The aim is to find the biaxial strain in the (0001) plane at which Al2Se3 (R3) has a minimum direct gap of 1.030 eV, to within 0.009 eV. Calculations use PBEsol in VASP 6.6.1. Calculations can be done at 0, +0.75, +1.5 and +2.25 % only.

The search begins at 0 %, which gives 1.137 eV. The first run was at an end of the available range, and the result came out too high. This leaves settings on one side only. The next choice is +0.75 %, which gives 1.082 eV. A straight line through the last two runs reaches the target at about +1.46 %. The nearest available setting is +1.5 %. It gives 1.024 eV. That is close enough to 1.030 eV. No further runs are needed.

The table below lists all runs in the order they were made.

\begin{tabular}{lr}
\hline
strain (\%) & minimum direct gap (eV) \\
\hline
0 & 1.137 \\
0.75 & 1.082 \\
1.5 & 1.024 \\
\hline
\end{tabular}